The aim is to find which of 13 crystals that contain bismuth has a minimum direct gap of 2.12 eV, within 0.08 eV. The minimum direct gap is calculated with LDA in VASP, one candidate at a time. Before the calculations, each structure was relaxed with rVV10. The candidates, with their known mean atomic mass:

| candidate | structure | mean atomic mass (u) |
|---|---|---|
| Bi2TeSe2 | R-3m | 140.7 |
| GeBi3SbTe7 | P3m1 | 142.9 |
| ScBiSb2Te6 | Cm | 126.3 |
| BiSbAs2O8 | Pm | 50.7 |
| NbPb2BiO6 | Pmm2 | 81.2 |
| GeBi2Te2Se2 | R3m | 129.1 |
| Ba2NbBiO6 | Pmm2 | 67.3 |
| Sr2NbBiO6 | Pmm2 | 57.3 |
| NbSn2BiO6 | Pmm2 | 63.5 |
| Ca2NbBiO6 | Pmm2 | 47.8 |
| GeBi2Te2S2 | R3m | 115.7 |
| Bi4Se3S3 | Pm | 116.9 |
| GeBiSb3S7 | P3m1 | 72.6 |

The choice is guided by earlier results for crystals that contain bismuth: where the mean atomic mass is higher, the minimum direct gap is mostly smaller.

1. The minimum direct gap of NbPb2BiO6, the first candidate, comes out as 1.53 eV.
2. The value is below the target. A candidate with a lower mean atomic mass, Sr2NbBiO6 at 57.3 u, gives 2.11 eV.

This crystal satisfies the target within tolerance and is the one sought.